Which of 10 cadmium-doped crystals has a change in volume per atom of 1.349 %, within 0.100 %? To answer this, the change in volume per atom is computed with SevenNet-l3i5, using SevenNet, for one candidate at a time. For each candidate, the distance to the site's neighbours has already been calculated. These values are given in the table that follows.

```
candidate    crystal structure                      defect  mean distance to neighbours (Å)
AlIn3N4                  P-43m  Cd-doped, cell of 32 atoms                             2.27
MnS                       R-3m  Cd-doped, cell of 28 atoms                             2.68
ZnAl2Se4                   I-4  Cd-doped, cell of 35 atoms                             2.65
In2Au3Pd6Bi             I4/mmm  Cd-doped, cell of 24 atoms                             3.02
InGaZnO4                   R3m  Cd-doped, cell of 28 atoms                             2.19
CaAgP                    P-62m  Cd-doped, cell of 27 atoms                             3.07
Hg5Te3Se2                  R3m  Cd-doped, cell of 30 atoms                             2.85
GaNO4                      I-4  Cd-doped, cell of 24 atoms                             2.20
AlF3                      Cmcm  Cd-doped, cell of 24 atoms                             2.19
AlInAs2                  P-4m2  Cd-doped, cell of 32 atoms                             2.66
```

Among cadmium-doped crystals, a larger distance to the site's neighbours has mostly gone with a smaller change in volume per atom in earlier results, and the search makes use of this.

The first calculation is made for Cd-doped Hg5Te3Se2 and yields −0.088 %. The result lies below the target, so the search turns to Cd-doped AlInAs2, whose distance to the site's neighbours of 2.66 Å is smaller. Its calculated value is −0.266 %. The value for Cd-doped AlInAs2 runs against the expected trend and lies further from the target. Other factors besides the distance to the site's neighbours play a part, and the search continues. Because the last result is too low, the search moves to a crystal with a smaller distance to the site's neighbours, namely Cd-doped AlIn3N4 (2.27 Å). The result is 3.027 %. This is too high, so the next candidate should have a larger distance to the site's neighbours: Cd-doped ZnAl2Se4, with 2.65 Å. It gives 1.355 %. This is close enough to the target of 1.349 %, and the search among the crystals ends here.